Finding the biaxial strain in the (100) plane that gives Si2GeO6 (C222) a wanted density

We want the density of Si2GeO6 (C222) to come to 2.785 g/cm³, within 0.005 g/cm³, by changing the biaxial strain in the (100) plane. Calculations with PBEsol in VASP show when it does. Keep in mind that runs can be done at -1, 0, +1 and +2 % and nowhere in between.

We start at 0 % and get 2.830 g/cm³. So far the result is too high. We know that stretching a crystal usually lowers its density, so we move to +2 % and get 2.774 g/cm³. Between 0 % and +2 % the result crosses the target. At +1 %, inside that range, it is 2.801 g/cm³. No setting hits the target. The neighbours +1 % and +2 % give results on either side of 2.785 g/cm³, but neither is within the tolerance. The closer one is +2 %, with 2.774 g/cm³. A straight line between the two reaches 2.785 g/cm³ at about +1.6 %.